**Adjusting the in-plane stress of Sn3SeO6 (P-1) by biaxial strain in the (001) plane**

This section describes a search for the biaxial strain in the (001) plane that brings the in-plane stress of Sn3SeO6 (P-1) to 0.462 GPa, within 0.100 GPa. All runs use rev-vdW-DF2 in VASP. Runs can be carried out at -1.6, -0.8, +0.8 and +1.6 % only.

Starting at -0.8 %, the value obtained is -0.532 GPa.

At this stage the result is too low. It is known that more stretching needs more tensile stress. The search therefore moves to +0.8 %, where the calculated value is 0.436 GPa.

As this lies within the tolerance, the search terminates here.